The pressure needed for a given static permittivity of ZrO2 (P4_2/nmc)

For ZrO2 (P4_2/nmc), the task is to find the pressure at which the static permittivity comes to 37.28, give or take 0.70. The runs were done with PBEsol in VASP 6.6.1. One thing to be aware of is that the setting cannot be varied freely. Runs are possible at 0, 1.5, 3 and 6 GPa and at no other values.

The first run, at 1.5 GPa, gives 45.46. This is above the target. With only one point it is not clear in which direction to move, so I tried 3 GPa next, which gives 41.91. The last two points, joined by a straight line, hit the target at about 5.0 GPa. The nearest setting to that is 6 GPa, which comes out at 36.92. That is within the tolerance, so the search stops here.

The table below collects all of these runs, in the sequence in which they were carried out.

| pressure (GPa) | static relative permittivity |
|---|---|
| 1.5 | 45.46 |
| 3 | 41.91 |
| 6 | 36.92 |